This search targets a volume per atom of 14.565 Å³ (within 0.030 Å³) for YSc4InN6 (Amm2), varying the biaxial strain in the (001) plane. All runs use r2SCAN in VASP 6.6.1. Runs can be performed at -2.4, -1.2, 0, +1.2 and +2.4 %, but not at any intermediate setting.

The first calculation, at 0 %, yields 14.309 Å³. Given that stretching a crystal usually gives it more volume, we step from a result that is too low to +2.4 %. There we find 14.575 Å³. That result meets the target of 14.565 Å³ within the tolerance, and we stop after two runs.